Calculations with AM05, run in VASP, are used here to find the biaxial strain in the (100) plane that brings the band gap of LaYV2O8 (I-4) to 2.80 eV within 0.01 eV. The atoms sit where a prior relaxation with r2SCAN placed them. The search is confined to -3, -2, -1 and 0 %, as these are the only settings at which runs can be made.

To begin with, a calculation at −2 % yields 2.77 eV.

With the value too low and no direction yet known, the next calculation goes to −1 %. It returns 2.80 eV.

That is within the tolerance, so the search ends after two runs.